Our question is at what biaxial strain in the (0001) plane the density of ZrHf (WC type) reaches 9.66 g/cm³, allowing a tolerance of 0.02 g/cm³. To answer it, we run calculations with r2SCAN in VASP 6.6.1. Only -1, 0, +1 and +2 % are available as settings for the runs, and any answer must be chosen from among them.

Our first calculation, at -1 %, yields 9.92 g/cm³. Since the result so far is too high and since stretching a crystal usually lowers its density, the sensible next step is 0 %. Running it gives 9.79 g/cm³.

From a linear estimate based on the latest two runs, the target should be reached at about +1.0 %. We choose +1 % as the nearest setting and obtain 9.66 g/cm³. This is close enough to 9.66 g/cm³ to count as a match, so no further runs are needed. In total we made three runs.